This search looks for the strain along [0001] under uniaxial stress that brings the maximum zone-centre phonon frequency without LO shift of GaInO3 (P6_3/mmc) to 615.78 cm⁻¹ within 2.00 cm⁻¹. All runs use PET-OMat-S in UPET 0.3.1. The available settings are -1.6, -0.8, 0, +0.8 and +1.6 %, and runs at settings in between are not possible.

Starting at 0 %, the calculation gives 627.18 cm⁻¹. As the value is above the target and the direction is not yet known, a run at −0.8 % follows. The result is 636.70 cm⁻¹.

Following a linear estimate from the last two results, the target lies near +0.96 %, so the next run is at +0.8 %. It gives 616.43 cm⁻¹. Here the result falls within the tolerance around the target 615.78 cm⁻¹, and the search ends.

In the table that follows, each run described so far is listed in the order in which it was made.

| strain (%) | max. phonon at Γ, no LO shift (cm⁻¹) |
|---|---|
| 0 | 627.18 |
| −0.8 | 636.70 |
| 0.8 | 616.43 |